Adjusting biaxial strain in the (001) plane to reach a target density in LuYGa2In4 (Pmm2)

The aim of this series is to determine at which biaxial strain in the (001) plane the density of LuYGa2In4 (Pmm2) reaches 7.843 g/cm³, within 0.010 g/cm³. Calculations with vdW-DF-C09 in SIESTA are used to answer this. Only the settings 0, +1, +2 and +3 % are open to calculation in the present work.

The initial run was made at +2 % and produced 7.929 g/cm³. It is established that stretching a crystal usually lowers its density. Given that the value so far is too high, the next setting to examine is +3 %, and its result is 7.838 g/cm³.

The tolerance is met, and the search is accordingly closed. If the runs are interpolated, 7.843 g/cm³ exactly is expected at approximately +2.95 %.